Which biaxial strain in the (0001) plane gives MoSe2 (P6_3/mmc) the wanted effective hole mass

The question here is which biaxial strain in the (0001) plane brings the effective hole mass of MoSe2 (P6_3/mmc) to 0.812 mₑ, within 0.005 mₑ. I ran LDA (VWN) in FLEUR MaX-R8.1 to find it. The crystal structures were relaxed beforehand with PBE+D3(BJ), not with the method used here. The available runs cover 0, +0.5, +1 and +1.5 % and nothing in between.

The run at 0 % comes out at 0.905 mₑ. My first run used a setting at one end of the available range, and the value came out too high. That left only the settings on one side. I ran +1 % next, and it gave 0.840 mₑ. By a linear estimate from the last two runs, the target lies near +1.43 %. I run the closest available setting, +1.5 %, and get 0.810 mₑ. This result meets the target within the tolerance, and three runs were enough.